**Finding the strain along [100] under uniaxial stress that gives SiGe2Sn (Cm) the wanted volume per atom**

The question is simple to state: what strain along [100] under uniaxial stress gives SiGe2Sn (Cm) a volume per atom of 25.321 Å³, to within 0.010 Å³? Calculations with GFN1-xTB in tblite provide the answer. The settings at which I am able to carry out runs are -1, 0, +1 and +2 %.

A run at 0 % comes first, and it yields 25.219 Å³.

My result is too low at this point. Since stretching a crystal usually gives it more volume, the next setting should be +1 %. It gives 25.315 Å³.

This is within the tolerance, so the search ends here.